**Targeting a given density within crystals of space group P1 that contain oxygen**

Among 10 crystals of space group P1 that contain oxygen, a crystal with a density of 4.720 g/cm³, within 0.100 g/cm³, was sought. The density was calculated for one candidate at a time with PBEsol in the unnamed code.

Known values of the mean atomic mass for the candidates are as follows.

```
candidate    mean atomic mass (u)
CsK3Tl4O4                      94
Ta3VO10                        54
Sc3AlGa4O12                    32
Cs3KTl4O4                     110
KNaLi6Pb2O8                    36
TiGe3N4O2                      35
Ag2H6SeSO10                    25
Al2GaInS5O                     41
TiV7O16                        28
Ge3Se4O2                       63
```

Among crystals of space group P1 that contain oxygen, a higher mean atomic mass has mostly gone with a higher density in earlier results, and the selection was made accordingly.

The calculation for CsK3Tl4O4, taken first, yields 6.400 g/cm³. To lower the result, a candidate with a lower mean atomic mass was selected: Ge3Se4O2, with 63 u. It gives 4.638 g/cm³. For Ge3Se4O2, the calculated value of 4.638 g/cm³ meets the target, and the search ends after two runs.